### Adjusting biaxial strain in the (001) plane to reach a target electronic permittivity for Cs2TeCl6 (Fm-3m)

We sought the biaxial strain in the (001) plane at which the electronic permittivity of Cs2TeCl6 (Fm-3m) reaches 3.444, within 0.006, using PBEsol calculations in VASP 6.6.1. Runs are available at -1, 0, +1 and +2 % and at no other settings.

The initial setting of 0 % results in 3.400. This is too low, and since a single run does not indicate which direction to take, a second run was performed at -1 %. It gives 3.442. With the target of 3.444 now matched within the tolerance, the search ends after two runs.